**What biaxial strain in the (001) plane brings NbWMo2 (Pm) to the wanted density**

We look for the biaxial strain in the (001) plane that brings the density of NbWMo2 (Pm) to 12.442 g/cm³, allowing a deviation of 0.020 g/cm³. Each run uses PET-OMAD-S in UPET. Keep in mind that the crystal can be computed at -2, -1, 0, +1 and +2 % only.

The first run, at 0 %, gives 12.234 g/cm³. The value so far is too low. Since stretching a crystal usually lowers its density, the next setting to try is -1 %, which gives 12.341 g/cm³. From a straight line through the two latest points, the target should be near -1.9 %. At -2 %, the nearest possible setting, we get 12.443 g/cm³. No more runs are needed, since this result is within the tolerance of the target.